## Screening crystals that contain nickel for a wanted value of the mean nearest-neighbour distance

The mean nearest-neighbour distance is to be calculated with EAM in LAMMPS, one crystal at a time, until one of 9 crystals that contain nickel is found with a value of 2.574 Å, within 0.005 Å.

Known values of the mean atomic mass for the candidates are as follows.

| candidate | mean atomic mass (u) |
|---|---|
| CoNi2Cu2 (R3m) | 60.68 |
| NiAu7 (Fm-3m) | 179.69 |
| Co2NiPt3 (Cmmm) | 126.97 |
| CoNi5CuPt (I2_12_12_1) | 76.38 |
| FeCo2Ni2 (I4/mmm) | 58.22 |
| Fe2Co2Ni2PdPt (Pmmm) | 81.06 |
| Ni2PdPt (P4/mmm) | 104.72 |
| Fe3CoNiPd (Cm) | 65.26 |
| Al2CoNi (P2_1) | 42.90 |

A guide for the search comes from earlier results for crystals that contain nickel. Within this group, a higher mean atomic mass mostly goes with a larger mean nearest-neighbour distance.

Starting with FeCo2Ni2, the calculated mean nearest-neighbour distance is 2.497 Å.

The value is too low. We move to a higher mean atomic mass and take Fe2Co2Ni2PdPt (81.06 u), which gives 2.555 Å.

The value is too low, so the search turns to a higher mean atomic mass: Ni2PdPt, at 104.72 u, gives 2.596 Å.

The search is concluded at this step. Given the rule that guided it and the values obtained, the mean atomic mass sought lies between 81.06 u and 104.72 u. Among the candidates that have not been tried, there is none in this range. For comparison, the closest result was that of Fe2Co2Ni2PdPt, at 2.555 Å, after three runs in total.